Using UPET with PET-OMAD-S, density is calculated candidate by candidate to find which of 14 crystals that contain antimony reaches 4.384 g/cm³ within 0.200 g/cm³. The table below lists the known mean atomic mass of every candidate.

| candidate | mean atomic mass (u) |
|---|---|
| Ga3In2Sb2As3 (Imm2) | 90.71 |
| Al6SbAsP4 (C222) | 40.21 |
| In2SbP3 (P-6m2) | 74.05 |
| Al2GaInSb4 (Pm) | 90.69 |
| In3SbPN (P3m1) | 85.20 |
| Al3Ag3AuSb (Pmm2) | 90.41 |
| Ga3Sb2As (I-4m2) | 87.94 |
| PdPtSbP (P3m1) | 113.56 |
| GaB2SbN2 (Cm) | 40.19 |
| MgAgSb (half-Heusler) | 84.64 |
| KGeSb (P6_3mc) | 77.83 |
| LiBeSb (P4/nmm) | 45.90 |
| InGe2Sb3Te4Se4 (Cm) | 103.69 |
| YInSb2N4 (Pmm2) | 62.91 |

Among crystals that contain antimony, a higher mean atomic mass has mostly gone with a higher density in earlier results. The choice of candidates follows this trend. The calculation for Al3Ag3AuSb comes first and returns 8.305 g/cm³. Next is Al6SbAsP4, whose mean atomic mass of 40.21 u is lower. Its result is 3.018 g/cm³. The linear estimate for mean atomic mass is about 53.18 u. Of the remaining candidates, LiBeSb (45.90 u) is nearest and returns 4.371 g/cm³. Since this agrees with the target of 4.384 g/cm³, the search ends with this crystal.